This section searches 12 crystals of space group Cm for a crystal with a shear modulus of 57.98 GPa, to within 2.00 GPa. Each candidate in turn is calculated in SevenNet with SevenNet-0+D3(BJ).

Each candidate has a mean nearest-neighbour distance known from earlier calculations. These values appear in the following table.

| candidate | mean nearest-neighbour distance (Å) |
|---|---|
| CdH2O2 | 1.2428 |
| Bi3SbTe4S2 | 2.9196 |
| W4Te3Se5 | 2.5781 |
| AlIn6As6P | 2.5645 |
| Lu2AlGaO6 | 1.9573 |
| Mn2Cd2Te3Se | 2.6353 |
| Al2GaInO6 | 1.8573 |
| Mg2ZnCd2HgO6 | 2.0391 |
| BiSb3Te5Se | 2.9720 |
| GaIn3TeSe3 | 2.6116 |
| Hf3Se2S4 | 2.5566 |
| Bi3SbTe4Se2 | 2.9859 |

For crystals of space group Cm, earlier results link a larger mean nearest-neighbour distance to a lower shear modulus in most cases. The choice of the next candidate follows this rule.

The search starts with Bi3SbTe4S2. Its shear modulus is 12.94 GPa.

With the last value too low, Al2GaInO6 is taken next, as its mean nearest-neighbour distance (1.8573 Å) is smaller. The calculation yields 60.39 GPa.

A linear estimate from the two latest results places the target near a mean nearest-neighbour distance of 1.9113 Å. Among the remaining candidates, Lu2AlGaO6 (1.9573 Å) is closest, and its result is 59.01 GPa.

Here the target of 57.98 GPa is met, and the crystal in question has been found after three runs.